The task was to set the pressure so that NbSiC2 (P6_3mc) had a density of 5.14 g/cm³, within 0.02 g/cm³. Calculations with rVV10 in the unnamed plane-wave code answered it. The answer had to come from runs at 0, 4, 8, 12 and 16 GPa. Those were the only settings allowed.

At 0 GPa, the first run gave 4.76 g/cm³. We had a value that was too low. The physics was clear: pressure raises the density. So 4 GPa came next. Its result was 4.86 g/cm³. Fitting a straight line to the last two points gave about 15.2 GPa. At 16 GPa, the nearest available setting, the value was 5.13 g/cm³. This lay within the tolerance of the target, so we stopped.